So, for SnO2 (rutile): which biaxial strain in the (001) plane brings its band gap to 0.80 eV, to within 0.01 eV? We'll work it out with AM05+SOC, using VASP. Before any of this, the crystal structures were relaxed using PBEsol. The runs are limited to 0, +1, +2 and +3 %, with nothing in between.

The first run, at 0 %, gives 0.97 eV. Here the first run already used the outermost setting and landed too high. With only one side left to try, we take +1 %, and the result is 0.88 eV. From a straight line through the last two runs, the target should be around +1.9 %. We run at +2 %, the nearest available setting, and get 0.80 eV. So +2 % is the answer, with 0.80 eV. That took three runs.

Putting all of those runs in one place, in order, gives the following table.

```
strain (%)  band gap (eV)
0                    0.97
1                    0.88
2                    0.80
```